Exercise: which of 9 crystals of space group Imm2 that contain nitrogen has a band gap of 0.944 eV, within 0.060 eV? The band gap is calculated with PBEsol in Quantum ESPRESSO, one candidate at a time.

We start from the mean atomic mass, which is known for all candidates:

| candidate | mean atomic mass (u) |
|---|---|
| W2MoN3 | 84.28 |
| Hf3Si3N8 | 52.27 |
| Ga8As2PN5 | 50.54 |
| YScAl3N5 | 28.48 |
| TaNbCrN3 | 61.31 |
| Al5P4N | 27.28 |
| Hf3Sn3N8 | 71.69 |
| CaSi6N8 | 21.38 |
| Al2Ga3Sb4N | 76.42 |

Among crystals of space group Imm2 that contain nitrogen, a higher mean atomic mass mostly goes with a smaller band gap. This is known from earlier results, and it guides our choice.

1. For Ga8As2PN5, the first candidate, we get 0.000 eV.
2. The value falls short of the target. Next is YScAl3N5, with a lower mean atomic mass, namely 28.48 u. The calculation gives 0.964 eV.

This is the crystal sought. We found it after two runs.